# Finding the biaxial strain in the (0001) plane that gives TiSiC2 (P3m1) the wanted minimum direct gap

The question here is at which biaxial strain in the (0001) plane the minimum direct gap of TiSiC2 (P3m1) reaches 1.045 eV, within 0.008 eV. We answer it with LDA calculations in FLEUR. We relaxed the structures with PBE first and then ran the calculations on them. The available settings are -2.4, -1.2, 0, +1.2 and +2.4 %, and no others can be run.

Starting at 0 %, we get 1.021 eV. The value is too low, but one run does not show the direction. We try -2.4 % next and get 0.761 eV. That moved away from the target, so we switch to the other side and try +2.4 %. The result is 1.082 eV. With 0 % and +2.4 % on either side of the target, +1.2 % is the natural next step. It gives 1.042 eV. That lands within the tolerance, so we are done after four runs. Interpolated between the runs, exactly 1.045 eV falls at about +1.29 %.